Searching among crystals that contain aluminium for a crystal with a given formation energy

Question: which of these 12 crystals that contain aluminium reaches a formation energy of -2.7868 eV/atom, within 0.0800 eV/atom? I answer it by calculating candidates one by one with MACE-MPA-0 in MACE.

For each candidate I already know the mean nearest-neighbour distance from earlier calculations:

| candidate | mean nearest-neighbour distance (Å) |
|---|---|
| AlIn5Pt3 (P3m1) | 2.7279 |
| Al8Cu3Ru (C222) | 2.5469 |
| Zr4Al2CO (P-31m) | 2.4545 |
| AlMo4Se8 (F-43m) | 2.4605 |
| Ca3AlN3 (P4/mmm) | 2.1174 |
| AlNiAu (I-4m2) | 2.5724 |
| CaTiAl2O6 (P4/mmm) | 1.9632 |
| Al5Ga3Au4 (P-42m) | 2.6326 |
| La2Sc8AlInN12 (C2/m) | 2.1921 |
| Y2Sc4AlInN8 (P-1) | 2.2376 |
| Al5NiCu4 (Cm) | 2.4479 |
| TaAlSn2O6 (P4/mmm) | 2.0901 |

Among crystals that contain aluminium, a larger mean nearest-neighbour distance has mostly gone with a higher formation energy in earlier results, and this guides my choice.

For Y2Sc4AlInN8, my first candidate, I obtain -1.4336 eV/atom.

The result is above the target. Next I try CaTiAl2O6, whose mean nearest-neighbour distance is smaller (1.9632 Å), and obtain -2.7390 eV/atom.

With this I have found the crystal for the target of -2.7868 eV/atom after two runs.